Using GFN1-xTB in tblite 0.8.0, we seek the biaxial strain in the (0001) plane for which the density of Si4GeSn3 (R3m) comes to 4.37 g/cm³, allowing a tolerance of 0.01 g/cm³. Because the runs could be performed only at -1.6, -0.8, 0, +0.8 and +1.6 %, the search for the wanted value is restricted to these settings.

At 0 %, the initial run gives 4.32 g/cm³. The value so far was too low. Because stretching a crystal usually lowers its density, the next run used −0.8 %, which gave 4.36 g/cm³. That is close enough to the target of 4.37 g/cm³, and the search is complete after two runs.